Target: a maximum zone-centre phonon frequency without LO shift of 239.7 cm⁻¹, within 30.0 cm⁻¹, among 10 crystals of three elements. Candidates are calculated one at a time with PET-MAD-S 1.6 in UPET.

The table below lists the mean nearest-neighbour distance of every candidate, taken from earlier calculations.

| candidate | mean nearest-neighbour distance (Å) |
|---|---|
| Cd3Te2Se (P3m1) | 2.7476 |
| ZrSiO4 (P2/c) | 1.8078 |
| YSc2N3 (I4/mmm) | 2.2107 |
| Cu2AuBi (F-43m) | 2.8551 |
| LuIn2Si (P4/mmm) | 2.9982 |
| AlCuPt2 (I-4m2) | 2.6401 |
| LiSbTe2 (P-3m1) | 3.0293 |
| BaZn2Si2 (Imm2) | 2.7296 |
| Al7As6P (R3m) | 2.4393 |
| SiSn2C5 (P3m1) | 1.7637 |

Earlier results for crystals of three elements show that those with a larger mean nearest-neighbour distance mostly have a lower maximum zone-centre phonon frequency without LO shift. This guides the choice of candidates. First candidate: Cd3Te2Se. Its maximum zone-centre phonon frequency without LO shift is 175.8 cm⁻¹. Below target. AlCuPt2, whose mean nearest-neighbour distance is smaller at 2.6401 Å, gives 239.3 cm⁻¹. This crystal satisfies the search for 239.7 cm⁻¹. Total: two runs.